Determination of the biaxial strain in the (0001) plane at which Cd4TeSe2S (P3m1) attains a specified strain normal to the plane

The task is to find the biaxial strain in the (0001) plane at which Cd4TeSe2S (P3m1) has a strain normal to the plane of 0.545 %, to within 0.100 %. The answer is sought through Stillinger-Weber calculations in LAMMPS. Calculations are available at the following settings only: -2, -1, +1 and +2 %.

The search begins at -2 %, which gives 1.242 %. It is known that a crystal that is stretched in a plane usually gets thinner across it. With the current value too high, the appropriate next setting is therefore -1 %, giving 0.610 %. This falls within the tolerance of the target, so the search ends.